Target: a volume per atom of 14.43 Å³ for SnC (P6_3mc), tolerance 0.07 Å³. Variable: pressure. Calculations: PBEsol in GPAW. The accessible settings are limited to 0, 4, 8, 12 and 16 GPa.

At 0 GPa, the first result is 15.85 Å³. Status: too high. Because pressure lowers the volume per atom, the search moves to 4 GPa, which yields 15.43 Å³. By a linear estimate, the target lies at about 13.5 GPa. Running at the nearest available setting, 12 GPa, gives 14.72 Å³. From a straight line through the two latest results, the target falls at roughly 15.3 GPa. The closest available setting is 16 GPa. It yields 14.43 Å³. This is within tolerance of the target, and the search ends.